There are 8 crystals of space group P2 to choose from. We want a minimum optical phonon frequency of 123.2 cm⁻¹, with a tolerance of 3.0 cm⁻¹. The unnamed code computes one candidate at a time with r2SCAN. Each candidate's volume per atom was calculated before. The values are listed here.

| candidate | volume per atom (Å³) |
|---|---|
| HfSiO4 | 15.327 |
| TaNbIn2O8 | 12.094 |
| Sc2TaNbO8 | 11.641 |
| ZrTi3O8 | 10.770 |
| SiGeO4 | 13.067 |
| TaNbBi2O8 | 13.277 |
| SnSiO4 | 13.937 |
| TaNbGa2O8 | 10.602 |

Among crystals of space group P2, a larger volume per atom mostly goes with a lower minimum optical phonon frequency. Earlier results show this. We use it to pick the next candidate.

1. First candidate: TaNbGa2O8, with a minimum optical phonon frequency of 127.5 cm⁻¹.
2. Too high. The next candidate needs a larger volume per atom. We take ZrTi3O8, at 10.770 Å³. The result is 122.3 cm⁻¹.

This crystal meets the target of 123.2 cm⁻¹. The search stops here.